# Search among crystals of three elements for a target elastic constant C12

We require a crystal, from 16 crystals of three elements, whose elastic constant C12 is 71.9 GPa (tolerance 6.0 GPa). Each candidate is calculated in turn with VASP 6.6.1 at the PBE level.

Values of volume per atom from earlier calculations are available for all candidates and are given here.

| candidate | structure | volume per atom (Å³) |
|---|---|---|
| Ta6CN2 | P312 | 13.6 |
| In3SbP2 | I-4m2 | 29.6 |
| KPdF3 | cubic perovskite | 15.9 |
| ZnGa2Se4 | I-4 | 25.1 |
| MnAs2O6 | P-31m | 10.9 |
| AlIn2N3 | P-3m1 | 11.5 |
| Lu2PN | P4/mmm | 17.5 |
| Fe4Co3Ni | Im-3m | 11.5 |
| Nb3AlN4 | Pm-3m | 10.5 |
| LiAl5S8 | F-43m | 18.2 |
| Li2AgBi | Heusler | 19.0 |
| Si3SnC4 | P3m1 | 11.9 |
| LiMgPd2 | Heusler | 14.8 |
| Al2GaSb3 | P3m1 | 30.2 |
| ZnCuO2 | P-4m2 | 12.1 |
| TaNbN | P4/nmm | 13.2 |

Among crystals of three elements, a larger volume per atom has generally gone with a lower elastic constant C12 in earlier results, and the search is steered accordingly.

1. Starting with Nb3AlN4, the elastic constant C12 comes out at 132.4 GPa.
2. Since the value is too high, the search moves to a larger volume per atom and takes Lu2PN (17.5 Å³), which yields 64.2 GPa.
3. From the last two results, a linear estimate puts the target at a volume per atom of roughly 16.7 Å³. Among those left, KPdF3 is nearest with 15.9 Å³. It yielded 45.5 GPa.
4. KPdF3 went the wrong way, against the expected trend. Evidently the volume per atom does not decide the matter alone. Next comes TaNbN, chosen for its smaller volume per atom of 13.2 Å³ because the last result was too low, and it yields 170.8 GPa.
5. The straight line through the two latest results meets the target at a volume per atom of about 15.3 Å³. Among the remaining crystals LiMgPd2, with 14.8 Å³, is closest, and its result is 71.4 GPa.

That matches the target of 71.9 GPa, so this is the crystal being looked for.